We want to find the shear strain between [0001] and [1-100] at which the mean nearest-neighbour distance of Hf2Al3C4 (P6_3/mmc) comes to 2.087 Å, to within 0.001 Å, and use r2SCAN calculations in the unnamed code for this purpose. We cannot choose the setting freely, because runs are possible only at 0, +1.8, +3.6 and +5.4 %.

Our first run is at 0 %. It gives 2.095 Å. Since the first run, made at the end of the range, gave a value that was too high, every setting that could lower it lies on the same side. We take +3.6 % next and find 2.086 Å.

With this value inside the tolerance, the search is complete after two runs. By interpolation between the runs, exactly 2.087 Å corresponds to about +3.20 %.